Finding a crystal with a chosen mean nearest-neighbour distance among crystals of space group Pm that contain nitrogen

We have 10 crystals of space group Pm that contain nitrogen. We want one with a mean nearest-neighbour distance of 2.4127 Å, give or take 0.0200 Å. Each candidate is calculated in turn, using PET-OMat-S in UPET 0.3.1. Below is the known mean atomic mass of each candidate.

\begin{tabular}{lr}
\hline
candidate & mean atomic mass (u) \\
\hline
Al2GaInN4 & 36.8 \\
Zr2Hf4C5N & 80.9 \\
Sc2AlBN4 & 23.0 \\
Na3LiScNbN4 & 27.0 \\
Ga3In3As5N & 78.5 \\
AlGa2N3 & 34.7 \\
In4As2PN & 81.8 \\
Zr3HfNb2C3N3 & 59.7 \\
In8As3N5 & 75.8 \\
ZrHfCN & 73.9 \\
\hline
\end{tabular}

For crystals of space group Pm that contain nitrogen, past results show a trend. When the mean atomic mass is higher, the mean nearest-neighbour distance is mostly larger as well. We let this guide the search. We begin with Na3LiScNbN4. Its calculated mean nearest-neighbour distance is 2.1924 Å. Since the value is too low, a crystal with a higher mean atomic mass is chosen next. This is Zr3HfNb2C3N3, with 59.7 u, and it gives 2.2589 Å. To bring the value up, the next candidate has a higher mean atomic mass: Ga3In3As5N (78.5 u). The result is 2.3663 Å. With the result below the target, the search moved to In4As2PN, whose mean atomic mass is higher at 81.8 u, and obtained 2.4158 Å. We have found the crystal we were looking for. The search is over.